We determine the pressure at which Ge5SnN8 (R-3m) has a density of 6.961 g/cm³. The tolerance is 0.010 g/cm³. Calculations use LDA as implemented in GPAW. Calculations are available only at 0, 2, 4 and 8 GPa.

At 0 GPa, the first calculation yields 6.848 g/cm³.

The result to date is too low. The next step follows from the fact that pressure raises the density. Setting 4 GPa gives 6.959 g/cm³. This agrees with the target within the tolerance, and the search ends.